**Finding the right number of layers for a chosen minimum direct gap in SnSeS (P3m1)**

The question here is which number of layers brings the minimum direct gap of SnSeS (P3m1) to 1.70 eV, within 0.04 eV. We answer it with HSEsol calculations in VASP. Before these calculations, the structures had been relaxed with PBE+D3(BJ). Only 1, 2, 3 and 5 layers are available as settings for the runs.

The first run, at 1 layer, gives 2.10 eV. The opening run sat at one end of the range of settings, and its value was too high. With only one direction left to explore, we move to 3 layers, which produces 1.69 eV. This is close enough to the target of 1.70 eV, and the search stops.